Screening of crystals that contain gallium by minimum direct gap

Among 13 crystals that contain gallium, a crystal with a minimum direct gap within 0.200 eV of 1.879 eV is sought. Each candidate is calculated in turn with GLLB-SC, using GPAW. The crystal structures were relaxed beforehand with PBEsol.

The following table lists the mean atomic mass of each candidate, which is already available.

```
candidate    structure  mean atomic mass (u)
Al3GaSb4         P-43m                 79.71
NaGaO2            R-3m                 31.18
AlGaCu2Se4         I-4                 67.46
GaAl3As4         P-4m2                 56.29
TaGaO4        I4_1/amd                 52.44
YAl2Ga4InN8         Pm                 40.54
Ga5InN6             Cm                 45.62
ScAlGaInO6          Cm                 35.25
Ga2AsP             R3m                 61.34
Ga3AsP2           P3m1                 57.67
Al2Ga2SbAs3       Fmm2                 67.49
Ga3AlAs4         P-43m                 66.98
Ga3AlN4          P-43m                 36.52
```

For crystals that contain gallium, earlier results indicate that the minimum direct gap is mostly smaller where the mean atomic mass is higher. The choice of candidates follows this.

For the first candidate, TaGaO4, the minimum direct gap comes out as 6.275 eV. This is too high, so a crystal with a higher mean atomic mass is next: Al3GaSb4, with a mean atomic mass of 79.71 u. It gives 1.113 eV. The result falls short of the target. The next candidate therefore has a lower mean atomic mass: AlGaCu2Se4 (67.46 u), which gives 1.680 eV. With a result inside the tolerance, this is the crystal sought, found after three runs.